# Matching a set volume per atom within crystals that contain gallium

We look among 10 crystals that contain gallium for one whose volume per atom is 12.46 Å³, to within 0.50 Å³. Each candidate is calculated separately with r2SCAN in the unnamed plane-wave code.

The mean atomic mass of every candidate is already known:

| candidate | structure | mean atomic mass (u) |
|---|---|---|
| GaAs | NiAs type | 72.3 |
| AlGa2In3P6 | Cm | 58.1 |
| MgGa2As2 | R-3m | 62.7 |
| GaInCu2Te4 | I-4 | 102.8 |
| Ga3O4 | Fd-3m | 39.0 |
| AlGaIn2Sn8P4 | P-6m2 | 87.5 |
| GaB6P7 | R3m | 25.1 |
| GaCu5Hg2 | Fmmm | 98.6 |
| Ga2InN3 | I-4m2 | 49.4 |
| Al2GaIn3N6 | P31m | 46.0 |

Earlier results on crystals that contain gallium link the two properties. Where the mean atomic mass is higher, the volume per atom is mostly larger as well, and this guides which candidate to try.

1. First candidate: Ga3O4. Its volume per atom comes out at 10.92 Å³.
2. Since that is too low, we pick a crystal with a higher mean atomic mass, namely Ga2InN3 at 49.4 u. It gives 12.67 Å³.

That matches the target of 12.46 Å³, so this crystal is the one, found after two runs.